Setting the density of GeSnO4 (Pnc2) by adjustment of the biaxial strain in the (001) plane

We seek the biaxial strain in the (001) plane at which GeSnO4 (Pnc2) attains a density of 6.538 g/cm³, within 0.020 g/cm³, using rigid-ion Morse calculations in LAMMPS. Calculations are, however, available only at -3, -1.5, 0, +1.5 and +3 %, so the answer must be drawn from these settings alone.

We begin at 0 %, which gives 6.650 g/cm³. +3 % is the setting taken next. The reasoning is straightforward: the value is at present too high, and stretching a crystal usually lowers its density. At +3 % the calculation gives 6.415 g/cm³. Taking the last two results to lie on a straight line gives an estimate of about +1.4 %, and the run is made at the nearest available setting, +1.5 %. It gives 6.533 g/cm³. With the target met to within the tolerance, nothing further is required.